Search among crystals that contain boron for a target mean nearest-neighbour distance

This section records a search among 12 crystals that contain boron for one with a mean nearest-neighbour distance of 2.41 Å, within 0.03 Å. Each candidate was calculated in turn with PET-OMAD-S in UPET 0.3.1. The known mean atomic mass of the candidates is as follows.

| candidate | structure | mean atomic mass (u) |
|---|---|---|
| ScB2N3 | C2/m | 18.1 |
| OsB2 | Pmmn | 70.6 |
| AlInBAs3 | Imm2 | 62.9 |
| Re3WB8 | Imm2 | 69.1 |
| AlGa2BP4 | Pm | 37.6 |
| B2SbN | P-4m2 | 39.3 |
| Sc2InBN4 | R-3m | 33.9 |
| Zr4In2BO | P-3m1 | 77.7 |
| Ta4BC | I422 | 124.4 |
| B2AsP | Cm | 31.9 |
| LiGeBO4 | I-4 | 22.1 |
| B2PN | P-4m2 | 16.7 |

For crystals that contain boron, earlier results indicate that a higher mean atomic mass mostly goes with a larger mean nearest-neighbour distance, and I chose the candidates with this in mind. I started with AlInBAs3, which gives 2.34 Å. That is too low, so I turned next to a crystal with a higher mean atomic mass: OsB2, whose mean atomic mass is 70.6 u. It gives 1.94 Å. Here the result for OsB2 went against the rule of thumb, away from the target. Since the mean atomic mass does not settle it, the search continues. Since the result is too low, the next candidate has a higher mean atomic mass. I chose Ta4BC (124.4 u), which gives 2.43 Å. This is the crystal sought, with a value that matches 2.41 Å within the tolerance.